Finding a crystal with a given change in volume per atom among gallium-doped crystals that contain silicon

Here the question is which of 16 gallium-doped crystals that contain silicon reaches a change in volume per atom of 1.32 %, give or take 0.20 %. The change in volume per atom is computed for one candidate at a time, with PET-OMat-S in UPET 0.3.1. Earlier calculations provide the distance to the site's neighbours of all candidates, listed here.

```
candidate	crystal structure	defect	mean distance to neighbours (Å)
SiGe3	P6_3mc	Ga-doped, cell of 32 atoms	2.4466
Si3Ge	P-4m2	Ga-doped, cell of 32 atoms	2.4112
MnSi2O5	C2/c	Ga-doped, cell of 32 atoms	1.8267
La2FeCoSi2	P-4m2	Ga-doped, cell of 24 atoms	2.4392
SiO2	C222_1	Ga-doped, cell of 36 atoms	1.8330
Mg2SiO4	Cmc2_1	Ga-doped, cell of 42 atoms	2.0072
Si4GeC3	Pm	Ga-doped, cell of 32 atoms	2.1384
Si3GeSnC3	P3m1	Ga-doped, cell of 32 atoms	2.3515
HfCoNiSi2	I-4m2	Ga-doped, cell of 25 atoms	2.3480
Mg2HfSiO6	R3	Ga-doped, cell of 40 atoms	2.0391
LaRhSi3	I4mm	Ga-doped, cell of 25 atoms	2.6613
SiCO4	C222_1	Ga-doped, cell of 24 atoms	1.8194
Si4PbC5	R3m	Ga-doped, cell of 40 atoms	2.0476
ZrSiO4	I4_1/amd	Ga-doped, cell of 36 atoms	1.8168
Si9Sn5	R3m	Ga-doped, cell of 42 atoms	2.5498
ZnSiO3	R32	Ga-doped, cell of 40 atoms	2.0166
```

We can use a trend from earlier results for gallium-doped crystals that contain silicon: those with a larger distance to the site's neighbours mostly show a smaller change in volume per atom.

We start with Ga-doped Si9Sn5, which gives 0.34 %.

This is too low, so we move to a crystal with a smaller distance to the site's neighbours: Ga-doped SiGe3, with 2.4466 Å. It gives 0.10 %.

The result for Ga-doped SiGe3 moved away from the target, against the rule of thumb, so the distance to the site's neighbours is not the only factor. We continue the search. Because the last result is too low, the next choice is Ga-doped HfCoNiSi2, a crystal with a smaller distance to the site's neighbours (2.3480 Å). It gives 0.94 %.

The result lies below the target, so we pick Ga-doped Si4GeC3, whose distance to the site's neighbours of 2.1384 Å is smaller. Its result is 0.98 %.

Since the result is below the target, the next candidate should have a smaller distance to the site's neighbours. We choose Ga-doped Mg2HfSiO6 (2.0391 Å), which gives −1.14 %.

This goes against the rule: Ga-doped Mg2HfSiO6 is further from the target, not closer. The distance to the site's neighbours evidently does not decide everything, and the search goes on. Because the last result is too low, the next choice is Ga-doped SiO2, a crystal with a smaller distance to the site's neighbours (1.8330 Å). It gives 1.18 %.

With this result inside the tolerance, the search stops here, after six runs.